Question: for which share of I replaced by Br is the density of Mg2PbI6 (R3m) equal to 4.664 g/cm³, within 0.030 g/cm³? I settle it with calculations at the PBE+D3(BJ) level in VASP 6.6.1. For the calculations, I am limited to 0, 8.3, 50, 83.3 and 100 %.

My first calculation is at 8.3 %, and the result is 5.170 g/cm³. The value is above the target. To learn which direction lowers it, I run a second point at 0 % and get 5.213 g/cm³. The last step went the wrong way, so I try 83.3 % on the other side. It gives 4.744 g/cm³. From the last two points, a straight line gives roughly 97.5 %. The closest setting I can use is 100 %, and it gives 4.678 g/cm³. This is within the tolerance, so the search ends here after four runs.

All runs from the steps above are listed below in the order I made them.

| share replaced (%) | density (g/cm³) |
|---|---|
| 8.3 | 5.170 |
| 0 | 5.213 |
| 83.3 | 4.744 |
| 100 | 4.678 |